# Data on LiLaTi2O6 (I-42m): mean nearest-neighbour distance versus pressure

This section follows a search for the pressure that brings the mean nearest-neighbour distance of LiLaTi2O6 (I-42m) to 2.038 Å, with a tolerance of 0.002 Å, based on r2SCAN runs in VASP. Runs are available at 0, 3, 6 and 9 GPa and at no other settings, which means the setting in question can only be one of these.

Starting at 9 GPa, the calculation gives 2.018 Å. It is known that pressure usually brings the atoms closer together. With the current value too low, this pointed the search toward 6 GPa, and the run there gave 2.027 Å.

A straight line through the last two runs reaches the target at about 2.3 GPa, so the nearest available setting, 3 GPa, is taken next and gives 2.037 Å. That is close enough to 2.038 Å to fall within the tolerance, and no further runs were needed.